Sought: a crystal among 15 crystals of space group R3 with a mean nearest-neighbour distance of 2.02 Å, to within 0.03 Å. Calculations use MACE-MPA-0 in MACE 0.3.16, one candidate after another. The table gives the mean atomic mass, already known, for every candidate.

| candidate | mean atomic mass (u) |
|---|---|
| ZrZn2SiO6 | 34.61 |
| CoNi3Ge4 | 65.69 |
| MgZn4CdO6 | 41.19 |
| TiCd2GeO6 | 44.13 |
| Ni3IrSi4 | 60.08 |
| AlInSn2O6 | 47.52 |
| Mg6TeSeS4 | 40.05 |
| LaAlBi2O6 | 67.98 |
| CsKSnH6O6 | 26.18 |
| ScAlGa2O6 | 30.74 |
| NaZr2BiO6 | 51.04 |
| NaLiTaNbS6 | 49.61 |
| Ga5InN6 | 45.62 |
| GaIn3S6 | 60.65 |
| MgHgSi2O6 | 37.71 |

The choice rests on earlier results for crystals of space group R3, in which a higher mean atomic mass mostly comes with a larger mean nearest-neighbour distance.

The search starts with GaIn3S6, which gives 2.51 Å. The result is too high. Next is MgZn4CdO6, whose mean atomic mass is lower at 41.19 u, and it gives 2.01 Å. This crystal is the one that was looked for, so the search ends here.